Target: band gap of Al3AsP2 (P3m1) at 1.098 eV ± 0.020 eV. Variable: biaxial strain in the (0001) plane. Method PBEsol, program VASP 6.6.1. Runs are available only at -3.6, -2.4, -1.2 and 0 %.

First run at 0 % gives 1.216 eV. Result of the first run is above the target. That run already sat at the limit of the range, so the search can only move one way. −2.4 % gives 0.938 eV.

Estimate by straight line: −1.0 %. Next run at −1.2 %: 1.093 eV. That meets the tolerance. No further runs needed.